We need the thickness of a film with (010) faces that brings the work function of Hg (bcc) to 4.06 eV, within 0.01 eV. Runs are made with PBEsol in GPAW 26.7.0. The input structures had already been relaxed using PBE. Results can be obtained only for 8.5, 11.3, 14.1 and 16.9 Å.

Run 1 at 11.3 Å gives 4.24 eV. That is too high. One run does not show which way to go, so a second run is made at 14.1 Å. It gives 4.28 eV.

Wrong direction. We move to the other side, to 8.5 Å. Result: 4.06 eV. This is within the tolerance. The search ends after three runs.